### Picking one of the films with (100) faces that contain niobium by its surface energy

This search covers 10 films with (100) faces that contain niobium. The target is a surface energy of 1.66 J/m², within 0.08 J/m². We run SevenNet-0 in SevenNet 0.13.0 for one candidate at a time. For each candidate, the mean nearest-neighbour distance is known from earlier work. Here are the values.

| candidate | crystal structure | film | mean nearest-neighbour distance (Å) |
|---|---|---|---|
| NbCoNiSi2(100) | I-4m2 | 7.1 Å | 2.32 |
| Hf5NbN6(100) | C2/m | 4.7 Å | 2.15 |
| NbW(100) | Cmmm | 8.0 Å | 2.72 |
| Nb2Ni(100) | I4/mcm | 9.2 Å | 2.54 |
| TiNbSi2Ge2(100) | C2 | 6.4 Å | 2.62 |
| NbSi2BiO8(100) | I-4m2 | 6.8 Å | 1.73 |
| NbPd3(100) | I4/mmm | 3.9 Å | 2.66 |
| NbGaO4(100) | I-4m2 | 3.8 Å | 1.90 |
| HfNbO4(100) | P-42_1m | 7.2 Å | 1.97 |
| TiNbO4(100) | Cmmm | 6.6 Å | 1.92 |

Earlier results for films with (100) faces that contain niobium show a pattern. Those with a larger mean nearest-neighbour distance mostly have a higher surface energy. This guides our choice. First we calculate NbW(100). Its surface energy is 3.35 J/m². The value is above the target. So the next crystal should have a smaller mean nearest-neighbour distance. HfNbO4(100) has 1.97 Å, and it gives 0.94 J/m². A straight line through the last two results puts the target at a mean nearest-neighbour distance of about 2.19 Å. Of the crystals left, Hf5NbN6(100) comes nearest, with 2.15 Å. It gives 2.37 J/m². Result of the search: none. The wanted crystal should have a mean nearest-neighbour distance above 1.97 Å and below 2.15 Å. This follows from the search rule and the results so far. But no candidate we have not yet tried is in that range. The closest we got was 2.37 J/m², for Hf5NbN6(100).